The task was to identify which of 15 crystals that contain carbon has a linear thermal expansion coefficient at 300 K of 1.9 ×10⁻⁶/K within 0.3 ×10⁻⁶/K. The linear thermal expansion coefficient at 300 K was computed successively for individual candidates with PET-OMAD-S in UPET. For each candidate, the Debye temperature is already available from earlier calculations and is given in the table below.

| candidate | structure | elastic Debye temperature (K) |
|---|---|---|
| Hf2TaC2N | P-3m1 | 514.5 |
| Hf2NbC2N | I4mm | 547.0 |
| SiC | Imm2 | 912.8 |
| CdCN2 | R-3m | 301.6 |
| SiC7 | P-43m | 1641.5 |
| SnC | zinc blende | 449.9 |
| LaNi2B2C | I4/mmm | 405.2 |
| ZrNb3C4 | Pm-3m | 653.4 |
| Lu3PbC | Pm-3m | 270.3 |
| Y3SnC | Pm-3m | 390.4 |
| MgNi3C | Pm-3m | 508.1 |
| Hf4C3N | Pm-3m | 518.8 |
| Y3TlC | Pm-3m | 348.2 |
| WSi3C4 | P3m1 | 643.8 |
| Ti2TaC2N | P-3m1 | 679.7 |

Earlier results establish a tendency within crystals that contain carbon: those with a higher Debye temperature mostly have a smaller linear thermal expansion coefficient at 300 K. The candidates were chosen with this in mind.

For SnC, the first candidate, the calculation yields 4.3 ×10⁻⁶/K.

Since the result is too high, Ti2TaC2N, whose Debye temperature is higher at 679.7 K, was calculated next, giving 6.1 ×10⁻⁶/K.

The outcome for Ti2TaC2N does not follow the rule of thumb, suggesting that the Debye temperature accounts for only part of the variation. To lower the result, we selected a crystal with a higher Debye temperature: SiC, at 912.8 K. Its calculation yields 3.1 ×10⁻⁶/K.

As the result exceeds the target, we turned to a crystal with a higher Debye temperature, namely SiC7 (1641.5 K), which yields 2.0 ×10⁻⁶/K.

With the tolerance met, this crystal is identified as the one sought.